Dependence of the in-plane stress of SiC (wurtzite) on biaxial strain in the (10-10) plane

A target in-plane stress of 5.2 GPa, with a tolerance of 0.6 GPa, is set for SiC (wurtzite). The required biaxial strain in the (10-10) plane is located by calculations with Tersoff in LAMMPS 22 Jul 2025. Runs are possible only at the following settings: -1, -0.5, +0.5 and +1 %.

The initial calculation is performed at +0.5 % and yields 2.8 GPa. Because more stretching needs more tensile stress, and the value so far is too low, the search was moved to +1 %. A value of 5.5 GPa was found. The search is concluded after two runs. The setting +1 % gives 5.5 GPa, which meets the target of 5.2 GPa.